The mean nearest-neighbour distance of ZnTe (zinc blende) as a function of biaxial strain in the (001) plane, and where it meets the target

We want to find the biaxial strain in the (001) plane at which ZnTe (zinc blende) has a mean nearest-neighbour distance of 2.638 Å, within 0.001 Å. The runs are done with PET-OMAD-S, using UPET. The calculations are limited to a fixed set of settings, namely -1, -0.5, 0, +0.5 and +1 %, and no values in between are available.

The first calculation is done at 0 %. It gives 2.630 Å. The value so far is too low. Since stretching a crystal usually moves its atoms apart, the next setting should lie on the side this indicates, and so we take +1 %, which gives 2.638 Å. This is within the tolerance, and the search is complete after two runs.